**Searching crystals that contain caesium for a crystal with a given minimum direct gap**

Among 9 crystals that contain caesium, we look for a minimum direct gap of 4.985 eV within 0.100 eV, running PBEsol calculations in GPAW for one candidate at a time. Before these calculations, PBE relaxes all crystal structures. We already know the mean atomic mass of all candidates, as the following table shows.

| candidate | structure | mean atomic mass (u) |
|---|---|---|
| CsKBr2 | R-3m | 82.95 |
| CsAlO2 | Fd-3m | 47.97 |
| CsBiO2 | R-3m | 93.47 |
| CsMgCl3 | P6_3/mmc | 52.71 |
| CsLiNb2O6 | R3m | 42.17 |
| CsAu3PCl | P3m1 | 131.71 |
| Cs2Pb2I3F3 | Pmm2 | 111.79 |
| Cs2NaYF6 | Fm-3m | 49.17 |
| Cs2Pb2I3Cl3 | Pmm2 | 116.73 |

For crystals that contain caesium, earlier results show that the minimum direct gap mostly falls as the mean atomic mass rises, with a higher mean atomic mass giving a smaller minimum direct gap. This steers the search.

The search begins with Cs2Pb2I3Cl3. Its minimum direct gap is 1.773 eV.

We are below the target and move to a lower mean atomic mass: CsMgCl3, at 52.71 u, yields 4.951 eV.

This crystal meets the criterion, and the search closes.